The aim is the pressure giving BaSe (rock salt) a melting point of 2307.64 K, within 10.00 K, found by PBEsol calculations in Quantum ESPRESSO. Melting points come from a machine-learned potential, with a correction to PBEsol. The runs are restricted to 0, 0.5, 1 and 1.5 GPa.

The search starts at 0 GPa, with 2095.12 K. The next run uses 1 GPa and gives 2307.17 K. It lies on the only remaining side, because the first run, at an extreme setting, was too low. The target of 2307.64 K is thus met within the tolerance.